Runs with PBEsol in Quantum ESPRESSO 7.5 determine at which biaxial strain in the (001) plane the volume per atom of Ti2V2CN (C2/m) equals 11.52 Å³, within 0.01 Å³. The search is limited to the settings -0.5, 0, +0.5 and +1 %.

A first run at 0 % returns 11.44 Å³. The value so far is too low. Since stretching a crystal usually gives it more volume, the search moves to +1 %, which gives 11.60 Å³. From a linear estimate on the last two points, the target lies at about +0.50 %. The run at the nearest setting, +0.5 %, gives 11.52 Å³. This value falls within the tolerance, and the search concludes.